The question is which of 11 crystals that contain niobium has a formation energy of −0.59 eV/atom, within 0.09 eV/atom. I calculate the formation energy with MACE-MPA-0 in MACE, one candidate at a time. The table below lists the mean nearest-neighbour distance of each candidate from earlier calculations.

| candidate | structure | mean nearest-neighbour distance (Å) |
|---|---|---|
| TaNbH2O6 | R3 | 1.5864 |
| SrNb2PbO6 | Fm-3m | 2.2216 |
| ScNbCo2Sb2 | R3m | 2.5479 |
| Ba2NbAsO6 | P4/mmm | 2.2008 |
| Hf2Ti4TaNbO16 | Imm2 | 1.9692 |
| Nb4Co4SiGe3 | P-43m | 2.4720 |
| TaNb3N4 | Cm | 2.2226 |
| Ta2NbN3 | P3 | 2.0723 |
| TiNbC2 | P-3m1 | 2.2363 |
| NbMoSi | P3m1 | 2.4901 |
| LaNbGe2O8 | I-4m2 | 1.8612 |

Earlier results for crystals that contain niobium show that those with a larger mean nearest-neighbour distance mostly have a higher formation energy, and I use that to guide the choice. My first calculation is for Hf2Ti4TaNbO16 and gives −3.21 eV/atom. Too low, so I move to a larger mean nearest-neighbour distance. ScNbCo2Sb2 has 2.5479 Å and comes out at −0.56 eV/atom. This lies within the tolerance, so the search ends with this crystal after two runs.